## Tuning the minimum direct gap of Zn6Cd2Te2SeS5 (Cmm2) through the biaxial strain in the (001) plane

We want to find the biaxial strain in the (001) plane at which the minimum direct gap of Zn6Cd2Te2SeS5 (Cmm2) reaches 1.74 eV, within 0.01 eV. To answer this, we run HSE06@PBE calculations in GPAW. The crystal structures were not relaxed with the same method. That step had already been done with PBE. We are restricted here to a fixed set of settings, namely -1, 0, +1 and +2 %.

Our starting point is +1 %. There the result is 1.71 eV.

The value is below the target. With only one run we cannot yet tell the direction, so we try 0 % next, which gives 1.68 eV.

A straight line through the last two runs reaches the target at about +2.0 %. The nearest setting available is +2 %, which gives 1.74 eV.

This is within the tolerance, so the search ends here.